# Finding a wanted band gap among crystals that contain selenium

The task is to find, among 11 crystals that contain selenium, a crystal whose band gap is 3.8 eV to within 0.1 eV. I run HSE06 calculations in the unnamed plane-wave code for one candidate after another. The mean atomic mass of each candidate is already known and is listed below.

| candidate | mean atomic mass (u) |
|---|---|
| MgSe (F-43m) | 51.6 |
| Cd2TeSe (P-4m2) | 107.8 |
| MgSe (P6_3mc) | 51.6 |
| Li2Se (antifluorite) | 31.0 |
| Zn2SeS (P-4m2) | 60.4 |
| KYSe2 (P4/mmm) | 71.5 |
| SnSe2 (CdI2 type) | 92.2 |
| PbSe (zinc blende) | 143.1 |
| PbSe (rock salt) | 143.1 |
| TiSe2 (CdI2 type) | 68.6 |
| Pb2TeSe (R-3m) | 155.2 |

Earlier results on crystals that contain selenium link a higher mean atomic mass to a smaller band gap in most cases, and I rely on that when picking candidates.

1. I start with Zn2SeS, whose band gap comes out as 2.7 eV.
2. The result lies below the target. Next I take Li2Se, with a lower mean atomic mass of 31.0 u, and obtain 3.8 eV.

This crystal meets the requirement, so no further candidates need to be checked.